This search covers 8 crystals of space group Cmcm that contain silicon. It looks for a Fermi velocity of 3.8 ×10⁵ m/s, within 0.1 ×10⁵ m/s. Each run is a PBEsol calculation in VASP for a single candidate. The candidates and their known mean atomic masses are as follows.

```
candidate  mean atomic mass (u)
ZrSi                         60
TiSi                         38
CaSi                         34
ScSi                         37
NbSi                         60
HfSi                        103
YSi                          58
SrSi                         58
```

The choice of candidates relies on earlier results for crystals of space group Cmcm that contain silicon. There, the Fermi velocity mostly rises with the mean atomic mass. Those with a higher mean atomic mass mostly have a higher Fermi velocity.

The search starts with ZrSi. The calculated Fermi velocity is 4.9 ×10⁵ m/s. Too high. The next pick is CaSi, whose mean atomic mass is lower, at 34 u. It gives 3.7 ×10⁵ m/s. The condition is fulfilled by this crystal. No further candidates are examined.